**Which of the crystals that contain lithium has the required formation energy**

Target: a formation energy of -1.3867 eV/atom, within 0.0800 eV/atom. Candidates: 12 crystals that contain lithium. Method: PBEsol in Quantum ESPRESSO, one crystal per run.

Previous calculations provide the volume per atom for every candidate:

| candidate | structure | volume per atom (Å³) |
|---|---|---|
| Li4IN | R-3m | 15.3 |
| Li2InPd | F-43m | 15.7 |
| Li6I3N | P-3m1 | 19.3 |
| Li5PS4Cl2 | Amm2 | 18.1 |
| Li2TaNbO6 | P4/mmm | 12.1 |
| Li4I2O | I4/mmm | 17.9 |
| Li3ClO | Pm-3m | 11.3 |
| Li6HS2I | C2 | 17.7 |
| Li7Mg | Im-3m | 20.1 |
| LiAsSe2 | C2/m | 20.5 |
| CaLi3 | Cu3Au type | 26.6 |
| Li2NbAsO6 | R3 | 10.3 |

We rely on a trend seen earlier for crystals that contain lithium: where the volume per atom is larger, the formation energy is mostly higher as well. This helps decide which candidate comes next.

The calculation for Li4I2O, our first candidate, returns -1.5890 eV/atom. To bring the value up toward the target, we try a larger volume per atom. Li6I3N, at 19.3 Å³, gives -0.9685 eV/atom. A straight line through the last two results suggests a volume per atom near 18.4 Å³. Li5PS4Cl2, at 18.1 Å³, is the nearest remaining candidate and yields -1.2644 eV/atom. Where this leaves us: the wanted crystal should have a volume per atom no lower than 17.9 Å³ and no higher than 18.1 Å³. No candidate left untried meets that condition, so the search is closed after three runs. The best result was -1.2644 eV/atom, obtained for Li5PS4Cl2.